**The share of S replaced by Se at which Na2Cd3S4 (P-43m) reaches a target density**

The question was at which share of S replaced by Se the density of Na2Cd3S4 (P-43m) comes to 3.84 g/cm³, within 0.04 g/cm³. We answered it with PET-OMAD-S calculations in UPET. The calculations are limited to 0, 25, 50, 75 and 100 %.

The starting point was 75 %, which gave 4.48 g/cm³. The value was too high, but one run cannot show the direction. We therefore ran a second calculation at 50 % and obtained 4.29 g/cm³. The last step went the right way but not far enough, so the next run was at 25 %, further on. It gave 4.07 g/cm³. A further step in the same direction, to 0 %, gave 3.83 g/cm³. This meets the tolerance. In total, the search required four runs.